## Search over biaxial strain in the (010) plane for a chosen density of NiPdSi2 (Pmn2_1)

Target for NiPdSi2 (Pmn2_1): a density of 7.011 g/cm³, within 0.010 g/cm³. I vary the biaxial strain in the (010) plane and calculate each setting with PBEsol in VASP 6.6.1. I can only run the calculations at -3.6, -2.4, -1.2 and 0 %.

First run at 0 %: 6.930 g/cm³. The last result is too low, and stretching a crystal usually lowers its density. I therefore chose -2.4 % as the next setting. Result: 7.082 g/cm³. The linear estimate from the last two runs is about -1.3 %. Nearest setting available: -1.2 %. Result: 7.017 g/cm³. That is inside the tolerance, and I need no further runs.